The pressure giving a band gap of 0.52 eV ± 0.02 eV for WMoTeSe3 (P3m1) is sought. Runs are made with PBE+D3(BJ) in VASP 6.6.1. The available settings are limited to 0, 1.5, 3 and 4.5 GPa.

Run 1, at 0 GPa: 0.64 eV. 3 GPa was chosen next, because the first run, made at one end of the range, had given a value that was too high and left settings on only one side. It gave 0.47 eV. A straight line through the last two runs reaches the target at about 2.1 GPa. The nearest available setting, 1.5 GPa, gives 0.55 eV. The search ends without a match. 1.5 GPa and 3 GPa are adjacent settings whose results bracket the target of 0.52 eV, yet both fall outside the tolerance. 1.5 GPa comes closest, at 0.55 eV. Linear interpolation between them gives about 2.1 GPa for the target.